Searching films that contain lead for a chosen electron affinity

Which of 9 films that contain lead has an electron affinity of 3.9 eV, to within 0.1 eV? We calculate the electron affinity for one candidate at a time, using revTPSS in VASP 6.6.1. A separate method, PBEsol, was used to relax the crystal structures before these calculations were run. Earlier calculations provide the following values of the band gap for the candidates.

| candidate | crystal structure | film | band gap (eV) |
|---|---|---|---|
| GePbSeS(100) | Pmn2_1 | 10.2 Å | 0.530 |
| SnPbSe2(11-20) | R-3m | 8.5 Å | 0.862 |
| PbBr2(100) | rutile | 17.6 Å | 2.764 |
| Pb5SeS4(010) | Immm | 11.9 Å | 1.159 |
| PbS(11-20) | NiAs type | 8.1 Å | 0.952 |
| CsPbBr3(010) | Pnma | 6.8 Å | 3.682 |
| Pb2TeSe(11-20) | R-3m | 8.9 Å | 1.021 |
| BaPbTe2(110) | – | 10 Å, Pb at the surface | 0.884 |
| SnPbSeS(11-20) | R3m | 8.4 Å | 0.988 |

We can use earlier results for films that contain lead here: those with a larger band gap mostly have a smaller electron affinity, so this guides the choice. The first candidate is Pb5SeS4(010). Its electron affinity comes out as 3.2 eV. That is too low, so we pick a crystal with a smaller band gap: GePbSeS(100), whose band gap is 0.530 eV. It gives 3.9 eV. This lies within the tolerance, so we have found our crystal after two runs.